Target: an in-plane stress of 1.09 GPa for CdSiP2 (I-42d), within 0.10 GPa. The setting varied is biaxial strain in the (001) plane, and each run uses r2SCAN in the unnamed plane-wave code. The available settings are limited to -1.5, -0.75, +0.75 and +1.5 %.

The search starts at +0.75 %, which gives 0.76 GPa. Because more stretching needs more tensile stress, a value that is too low points towards +1.5 %. That setting yields 1.47 GPa. No setting meets the target. +0.75 % and +1.5 % are neighbours, and 1.09 GPa lies between their results, but neither is within the tolerance. The closest is +0.75 %, at 0.76 GPa. A straight line between the two reaches 1.09 GPa at about +1.10 %.